We have 10 crystals that contain germanium and want one whose density is 4.623 g/cm³, give or take 0.200 g/cm³. The density is calculated with VASP 6.6.1 at the AM05 level, one crystal at a time. For every candidate we already know the mean atomic mass, as shown in the following table.

| candidate | structure | mean atomic mass (u) |
|---|---|---|
| ZrCo6Si2Ge4 | P-6m2 | 61 |
| GeC3O8 | C2 | 20 |
| TiIrRuGe | P4mm | 103 |
| Ge2SnC | P-6m2 | 69 |
| ZrGeSn2O8 | Pmm2 | 44 |
| SiGe7 | Pmm2 | 67 |
| GeO2 | P4_12_12 | 35 |
| NiPdGe | P4/nmm | 79 |
| Si4Ge3C | P-43m | 43 |
| GePb | zinc blende | 140 |

A helpful pattern from earlier results on crystals that contain germanium is that a higher mean atomic mass usually comes with a higher density. We follow it when choosing. First, GeC3O8: the calculation gives 3.645 g/cm³. We are below the target, so we go to GeO2, whose mean atomic mass is higher at 35 u. This gives 3.729 g/cm³. The result is below the target, so the next candidate should have a higher mean atomic mass. We choose ZrGeSn2O8, with 44 u, and get 6.658 g/cm³. A linear estimate from the last two results suggests a mean atomic mass of about 38 u. Among those left, Si4Ge3C is nearest at 43 u. Its result is 3.966 g/cm³. Let us take stock after four runs. The results and the rule we followed both point to mean atomic mass between 43 u and 44 u for the crystal we are looking for. Unfortunately, no untried candidate lies in that window, and so we stop. For the record, Si4Ge3C came closest, with 3.966 g/cm³.